**Finding a target formation energy among crystals that contain titanium**

Question: which of 10 crystals that contain titanium has a formation energy of −3.212 eV/atom, within 0.020 eV/atom? The formation energy is calculated with r2SCAN in GPAW, one candidate at a time.

From earlier calculations, the mean nearest-neighbour distance is known for every candidate. It is listed below.

```
candidate    structure  mean nearest-neighbour distance (Å)
Ti3Ge            Pm-3n                               2.5907
TiNb2CoCu6        P4mm                               2.4989
Ti2V2PdSi3        Pmmm                               2.5597
TiWSi2Ge2           C2                               2.5344
Ti3Co3Si2Ge      P-62m                               2.4051
TiVSi2Ge2         F222                               2.5393
Ti3Co3Si2Pb      P-62m                               2.3856
MgTiO3             R-3                               1.9044
TiTaCuRu          P4mm                               2.6471
TiWCN              R3m                               2.1287
```

Earlier results for crystals that contain titanium show a trend. Those with a larger mean nearest-neighbour distance mostly have a higher formation energy. This guides the choice. For Ti3Co3Si2Pb, the first candidate, the calculation gives −0.423 eV/atom. Since the result is too high, the next candidate has a smaller mean nearest-neighbour distance. This is MgTiO3, with 1.9044 Å. Its result: −3.225 eV/atom. This crystal matches the target −3.212 eV/atom. The search stops after two runs.